Using the unnamed code with r2SCAN, we calculate the density of 13 crystals that contain titanium one at a time, until one reaches 7.0 g/cm³ within 0.4 g/cm³. Each candidate's mean atomic mass is known beforehand and given below.

| candidate | structure | mean atomic mass (u) |
|---|---|---|
| TiZnIr2 | Heusler | 124.4 |
| TiTaGe | P-62m | 100.5 |
| ZrTiNb2N4 | I-4m2 | 47.6 |
| HfTiO4 | I4_1/a | 48.4 |
| TiAlCu | P3m1 | 46.1 |
| Ti3NbMn4 | Pmmm | 57.0 |
| Sr2TiRuO6 | Fm-3m | 42.0 |
| ZrTiRe4 | P6_3mc | 147.3 |
| MgTiN2 | P3m1 | 25.0 |
| ZrTiSe4 | P-4m2 | 75.8 |
| TiAl4 | R-3m | 31.2 |
| TiVCo2Si2 | Pmn2_1 | 45.5 |
| ZrTi2N3 | I4/mmm | 38.2 |

The choice is guided by earlier results for crystals that contain titanium: where the mean atomic mass is higher, the density is mostly higher as well.

First up is TiVCo2Si2: 6.2 g/cm³. Below target, so we choose a higher mean atomic mass. Ti3NbMn4 (57.0 u) gives 7.1 g/cm³. The search is therefore over: this crystal meets 7.0 g/cm³.